The question here is what biaxial strain in the (100) plane brings the volume per atom of MgZn4O5 (Cm) to 11.84 Å³, to within 0.01 Å³. Calculations with PBEsol in VASP answer it. The runs are limited to the following settings: -0.5, 0, +0.5 and +1 %.

Starting at +1 % gives 11.95 Å³. The value so far is too high. Since stretching a crystal usually gives it more volume, the next run goes to +0.5 %, which gives 11.89 Å³. Drawing a straight line through the last two results puts the target near +0.08 %. I ran the nearest setting, 0 %, and got 11.84 Å³. Done. At 0 % the result is 11.84 Å³, within range of 11.84 Å³, after three runs.

For reference, these are all the runs from this search, in the order they were carried out.

```
strain (%)  volume per atom (Å³)
1                          11.95
0.5                        11.89
0                          11.84
```